To find an ionisation energy of 5.48 eV within 0.04 eV among 13 films with (11-20) faces that contain sulfur, the candidates are calculated one by one with PBEsol in the unnamed plane-wave code. The band gap of the candidates, as obtained in earlier calculations, is summarised in the following table.

| candidate | crystal structure | film | band gap (eV) |
|---|---|---|---|
| Zn2CdHgS4(11-20) | P3m1 | 9.8 Å | 1.5 |
| ZnS(11-20) | P6_3mc | 5.7 Å | 2.7 |
| Hg5Si2Ge3S5(11-20) | – | 9 Å, Si at the surface | 0.5 |
| InCdSbS(11-20) | R3m | 6.6 Å | 1.1 |
| Zn5Te2Se2S(11-20) | R3m | 8.1 Å | 1.8 |
| Be4CdSe2S3(11-20) | R3m | 7.2 Å | 2.7 |
| MgCdSeS(11-20) | P3m1 | 6.3 Å | 2.4 |
| Zn3Hg2SeS4(11-20) | R3m | 5.9 Å | 1.7 |
| Zn4SeS3(11-20) | P3m1 | 3.8 Å | 3.0 |
| CdPbSeS(11-20) | R3m | 8.3 Å | 1.7 |
| Zn2SeS(11-20) | P3m1 | 5.8 Å | 2.5 |
| CuSiAsS(11-20) | R3m | 9.4 Å | 0.2 |
| Hg2SeS(11-20) | P3m1 | 8.5 Å | 0.8 |

Earlier results for films with (11-20) faces that contain sulfur show that those with a larger band gap mostly have a higher ionisation energy. This guides the choice of candidates.

The search starts with Hg5Si2Ge3S5(11-20), whose ionisation energy comes out as 5.19 eV. The result lies below the target. The search therefore moves to InCdSbS(11-20), whose band gap is larger at 1.1 eV, and obtains 5.11 eV. The result for InCdSbS(11-20) moved away from the target, against the rule of thumb, so the band gap does not account for everything. The search continues. To raise the value, the next candidate is Zn5Te2Se2S(11-20), with a larger band gap of 1.8 eV. Its result is 5.46 eV. The crystal therefore meets the requirement, and no further candidate is examined.